Which pressure gives Te (Pm-3m) a volume per atom of 30.1 Å³, within 0.1 Å³? Runs with PBEsol in GPAW are used to find it. Runs are available only at 0, 1, 2 and 4 GPa.

The first run, at 0 GPa, gives 31.1 Å³.

So far the result is too high. Because pressure lowers the volume per atom, the search moved to 2 GPa. That run gave 30.1 Å³.

The target of 30.1 Å³ is reached within the tolerance. The search ends here after two runs.